Calculations with PET-MAD-S 1.6, run in UPET 0.3.1, are used here to find the biaxial strain in the (11-20) plane that brings the in-plane stress of B2CS (R3m) to 4.01 GPa within 1.00 GPa. Runs are possible at -2.4, -1.2, +1.2 and +2.4 %, and at no other settings.

The first run, at −1.2 %, gives −5.29 GPa. The result so far is too low, and physics points the way: more stretching needs more tensile stress. Moving accordingly to +2.4 % gives 8.75 GPa. A linear estimate puts the target at about +1.2 %. With +1.2 % as the closest available setting, the calculation returns 4.71 GPa. With that, the target of 4.01 GPa is met within the tolerance after three runs.